**Matching a prescribed minimum direct gap within a set of crystals that contain gallium**

Using VASP 6.6.1 with r2SCAN, minimum direct gap is calculated candidate by candidate to find which of 9 crystals that contain gallium reaches 3.87 eV within 0.10 eV. Before the present calculations, each structure was relaxed with PBEsol.

Below, the candidates are listed with their known mean atomic mass.

```
candidate     structure  mean atomic mass (u)
AlGaO3           I4/mcm                  28.9
ScAlGa2S6            R3                  40.4
Ga4InAs5            R3m                  76.8
Al3Ga2Sb2As3         Cm                  68.9
SrZrGa2O6           R32                  41.4
AlGa2AsP2         I-4m2                  50.5
RbGaO2            Fd-3m                  46.8
Ga2In5As6P          R3m                  85.3
ScAl2GaN4         P-42m                  28.1
```

Among crystals that contain gallium, a higher mean atomic mass has mostly gone with a smaller minimum direct gap in earlier results. The choice of candidates follows this trend.

The first candidate, ScAlGa2S6, gives a minimum direct gap of 2.07 eV. Since the value is too low, ScAl2GaN4 is tried next, having a lower mean atomic mass of 28.1 u. It yields 3.94 eV. This crystal is the one sought, and the search ends after two runs.